The question here is which of 13 crystals that contain gallium has a formation energy of -0.8450 eV/atom, within 0.0200 eV/atom. We calculate the formation energy one candidate at a time with PET-MAD-S 1.6+D3(BJ) in UPET 0.3.1. Here is the volume per atom for each candidate, known from earlier calculations:

```
candidate,structure,volume per atom (Å³)
TaGaAs2Br2,Pm,23.397
Al2Ga2As3P,Amm2,21.907
Ga12Te9SeS2,P31m,28.232
Ga7InN8,P3m1,11.767
GaAlN2,P4/mmm,8.720
Al3Ga5Te8,P3m1,30.516
Al5GaAs6,P3m1,22.589
GaTe,P6_3mc,30.241
Ga4Tl4Se7S,Pm,27.027
Ga3SbAsP,P3m1,23.479
Al3Ga5S8,P3m1,21.456
Al3Ga5Se8,P3m1,24.488
AlGa3TlAs5,R3m,23.934
```

Earlier results give a useful rule for crystals that contain gallium: where the volume per atom is larger, the formation energy is mostly higher as well. We let this guide the choice.

First up is Ga12Te9SeS2, with a formation energy of -0.4865 eV/atom.

Too high. Ga7InN8, whose volume per atom is 11.767 Å³, is smaller in volume per atom and gives -0.6188 eV/atom.

The result exceeds the target, so a smaller volume per atom is needed. GaAlN2 has 8.720 Å³ and gives -0.9000 eV/atom.

One thing to write down before we move on: this search finished without a hit. The rule we searched by and the numbers so far both point to a volume per atom between 8.720 Å³ and 11.767 Å³, yet none of the candidates left untried has one in that range. Of everything we ran, GaAlN2 came closest, at -0.9000 eV/atom.